Selection from crystals that contain silicon by minimum direct gap

The minimum direct gap was to come to 1.83 eV, within 0.10 eV, for one of 9 crystals that contain silicon. The candidates were calculated singly with r2SCAN in VASP. Before these calculations, the structures had been relaxed with PBE. The mean atomic mass of each candidate was already known and is listed below.

```
candidate	structure	mean atomic mass (u)
Ti2Si2SN4O	Cm	25.6
Li2Si2O5	Ccc2	16.7
YNbSi2O8	I-4m2	30.5
SiGe3O8	C2	31.2
Si4GeC5	R3m	24.5
LiAgSiO3	Pmm2	31.8
TiNiSi	half-Heusler	44.9
MgSiN2	P-6m2	20.1
SiSn	wurtzite	73.4
```

Earlier results for crystals that contain silicon showed that those with a higher mean atomic mass mostly had a smaller minimum direct gap. This guided the choice of candidates. For YNbSi2O8, the first candidate, the minimum direct gap came out as 3.06 eV. Too high, so the search moved to a higher mean atomic mass, choosing TiNiSi at 44.9 u. It gave 1.54 eV. The result was too low. Next came LiAgSiO3, with a lower mean atomic mass of 31.8 u, which gave 1.89 eV. This crystal met the target within the tolerance, so the search ended here.